A screen of crystals of three elements by longitudinal speed of sound

Which of 10 crystals of three elements has a longitudinal speed of sound of 4.3 km/s, within 0.2 km/s? The longitudinal speed of sound is calculated for one candidate at a time, with SOGGA11 in VASP. Already available for all candidates is the mean atomic mass, shown in the table.

```
candidate  structure  mean atomic mass (u)
V2SnC       P6_3/mmc                    58
Mg3BN3        P4/mmm                    18
ZnGeAs2        I-42d                    72
RuSbO3           R3c                    54
Ba2AuP       Heusler                   126
ScInN2        P4/nmm                    47
B3PN2           Imm2                    15
Sr2AuP       Heusler                   101
ZnSnAs2        I-42d                    83
Ca2AuP       Heusler                    77
```

Earlier results indicate that, for crystals of three elements, the longitudinal speed of sound is mostly lower where the mean atomic mass is higher. The choice of candidates follows this pattern.

1. For B3PN2, the first candidate, the calculated longitudinal speed of sound is 13.6 km/s.
2. This is too high, so a crystal with a higher mean atomic mass is tried next: Ba2AuP, whose mean atomic mass is 126 u. It gives 2.9 km/s.
3. A linear estimate from the last two results places the target near a mean atomic mass of 111 u. The closest remaining candidate is Sr2AuP (101 u), which yields 3.4 km/s.
4. This is too low, so a crystal with a lower mean atomic mass is tried next: ZnSnAs2, whose mean atomic mass is 83 u. It gives 4.2 km/s.

This crystal meets the target within the tolerance, which ends the search after four runs.